## The lattice parameter c of PtRuS4 (Cmmm) as a function of pressure: locating a target value

The aim here is to find the pressure at which the lattice parameter c of PtRuS4 (Cmmm) comes to 3.733 Å, within 0.002 Å. Each step is a PET-OMat-S calculation run in UPET 0.3.1. Calculations are available only at 0, 3, 6 and 9 GPa, so the answer has to be one of these settings.

The search opens with a run at 6 GPa, which gives 3.706 Å.

The value so far is too low. Since pressure usually shortens the lattice parameters, the next setting to try is 3 GPa, which gives 3.718 Å.

From a straight line through the two latest points, the target should lie at roughly −0.8 GPa. A run at 0 GPa, the nearest setting to this, yields 3.734 Å.

We have thus reached 3.733 Å within the tolerance, and the search finishes here.